Picking a crystal with a set Debye temperature from crystals that contain sulfur

The question is which of 12 crystals that contain sulfur has a Debye temperature of 555.71 K, within 6.00 K. The Debye temperature is calculated with PET-OMat-S in UPET 0.3.1, one candidate at a time.

Below is the mean atomic mass of each candidate, which is known in advance.

| candidate | mean atomic mass (u) |
|---|---|
| MgS (rock salt) | 28.18 |
| Zn2TeS (P-4m2) | 72.60 |
| Cd6TeSe2S3 (P31m) | 88.02 |
| AgHgSCl (Pmma) | 93.99 |
| CdHg3TeSeS2 (Amm2) | 123.11 |
| CeS (rock salt) | 86.09 |
| Mg3CdSe2S2 (Cmm2) | 50.92 |
| Cd6TeSe4S (P3m1) | 95.83 |
| MgHg4SeS4 (R3m) | 103.39 |
| Mg5TeSe2S2 (I-4m2) | 47.12 |
| Cd3Ni3S4 (Pm) | 64.15 |
| AlGaIn2Se3S3 (P1) | 65.94 |

Going by earlier results for crystals that contain sulfur, those with a higher mean atomic mass mostly have a lower Debye temperature. This guides which one to try. I began with MgHg4SeS4 and got a Debye temperature of 178.26 K. To bring the value up, MgS is next, as its mean atomic mass is lower (28.18 u). The result is 556.74 K. With that, the search is over, since this crystal meets the target within tolerance.